We are looking for a crystal among 10 crystals that contain yttrium whose band gap is 4.02 eV, to within 0.20 eV. Each candidate is calculated with LDA in GPAW, one after the other. For each candidate, the formation energy is known from previous calculations, as listed below.

```
candidate          formation energy (eV/atom)
LaYN2 (P4/mmm)                        −1.7108
YTaN2 (P6_3/mmc)                      −1.8833
YAu2Sn (Heusler)                      −0.7724
YTaSiGeO8 (I-4)                       −3.0459
YTaSiGeO8 (I-4m2)                     −3.0093
YTaO4 (P2/c)                          −3.6713
Y2AlInN4 (P3m1)                       −1.2261
LaYTaNbO8 (C2)                        −3.5857
LaYAl2O6 (P-3m1)                      −3.4895
Y4P3S (Pm-3m)                         −1.9306
```

Earlier results for crystals that contain yttrium show that those with a higher formation energy mostly have a smaller band gap. We use this to guide the choice of candidates.

A first run for Y2AlInN4 yields 1.26 eV.

Since the value is too low, we picked YTaSiGeO8 (I-4m2), which has a lower formation energy of −3.0093 eV/atom. The result is 3.56 eV.

The last two results define a straight line that reaches the target at a formation energy of about −3.3659 eV/atom. Among those left, LaYAl2O6 is closest (−3.4895 eV/atom), and its result is 3.60 eV.

Too low. We therefore moved to a lower formation energy and took YTaO4, with −3.6713 eV/atom. It yields 4.01 eV.

The result lies close enough to 4.02 eV, which makes this crystal the one we wanted. The search ended after four runs.